At what biaxial strain in the (11-20) plane does SiGe5N8 (R-3m) attain a mean nearest-neighbour distance of 1.9023 Å, to within 0.0010 Å? Calculations with PET-MAD-S 1.6+D3(BJ) in UPET are used to answer this. Calculations are available only at the following settings: 0, +0.75, +1.5 and +2.25 %.

Starting at 0 %, one obtains 1.8938 Å. So far the value is too low. It is known that stretching a crystal usually moves its atoms apart. The search therefore moves to +0.75 %, and the result is 1.9021 Å. This agrees with the target of 1.9023 Å within the tolerance, and the search ends after two runs.